Calculations with PBEsol in VASP are made for one candidate at a time, to find which of 14 crystals that contain tantalum has a density of 14.68 g/cm³ within 0.30 g/cm³.

The mean atomic mass of each candidate is already known and is listed below.

```
candidate   structure  mean atomic mass (u)
Ta3NbN4O4          P1                    63
TaSi2C3         I-4m2                    46
Ta3CN2             Cm                    97
Ta2CoMo       Heusler                   129
TaNb2PO10        P4mm                    40
LuTa3O9        P2_1/m                    66
TaW2Mo3        P4/mmm                   139
Zr2HfTaO8       I-42m                    56
Zr2TaNbO8       P-4m2                    49
Ta2Ru9W        P4/mmm                   121
Ta2WMoN4         P3m1                    87
ScTa           P4/mmm                   113
HfTiTaRuO8        P-1                    53
Ta2CoCu        P4/mmm                   121
```

It is known from earlier results for crystals that contain tantalum that the density is mostly higher when the mean atomic mass is higher. The search is directed accordingly.

For ScTa, taken first, the density is found to be 9.64 g/cm³. The value lies below the target. The next candidate, TaW2Mo3, has a higher mean atomic mass (139 u) and yields 14.66 g/cm³. This crystal matches the target of 14.68 g/cm³, and the search is stopped.